The target is a lattice parameter c of 11.1372 Å for Sr4ZrTi3O12 (Pmmm), within 0.0060 Å, and the setting to find is the pressure. The runs used PBEsol in VASP. The setup allows runs at 0, 2, 4 and 6 GPa and at no other settings.

The first setting is 0 GPa. The result is 11.1755 Å. The value so far is too high. Since pressure usually shortens the lattice parameters, the next run was 4 GPa, which gave 11.0967 Å. A linear estimate through the last two runs gives about 1.9 GPa. 2 GPa is the nearest setting there, with 11.1352 Å. This lies within the tolerance of the target, which ends the search.